Finding the strain along [100] under uniaxial stress at which As2Te3 (C2/m) reaches a given band gap

Using HSE06@PBE in GPAW 26.7.0, we search for the strain along [100] under uniaxial stress at which the band gap of As2Te3 (C2/m) lies within 0.006 eV of 0.488 eV. The calculations were done on structures relaxed beforehand with a separate method, PBE+D3(BJ). Runs are available only at -0.8, 0, +0.8 and +1.6 %, and no intermediate settings may be used.

Our first run is made at +0.8 %, and it gives 0.532 eV. This is too high, and a single run does not tell us which way to go, so we make a second run at +1.6 %. It gives 0.578 eV. The straight line through the two latest runs meets the target at about +0.03 %. Taking the nearest available setting, 0 %, we find 0.489 eV. The result lies within the tolerance, and the search for 0.488 eV is complete after three runs.

For reference, every run from this exercise is collected in the following table in the order it was carried out.

| strain (%) | band gap (eV) |
|---|---|
| 0.8 | 0.532 |
| 1.6 | 0.578 |
| 0 | 0.489 |